**A search over share of N replaced by C for a chosen lattice parameter a of Ta2NbN3 (Cm)**

Calculations with PET-MAD-S 1.6 in UPET were used to determine at which share of N replaced by C the lattice parameter a of Ta2NbN3 (Cm) came to 7.702 Å, within 0.001 Å. Runs were possible at 0, 5.56, 11.11 and 16.67 % and at no intermediate or further settings.

A first run was made at 5.56 % and gave 7.693 Å.
Too low a value had been obtained, and with only one run the direction was unclear. At 0 %, the second run gave 7.684 Å.
A straight line through the last two runs reached the target at about 11.1 %. The nearest available setting was 11.11 %, which gave 7.702 Å.
This met the target within the tolerance, which concluded the search.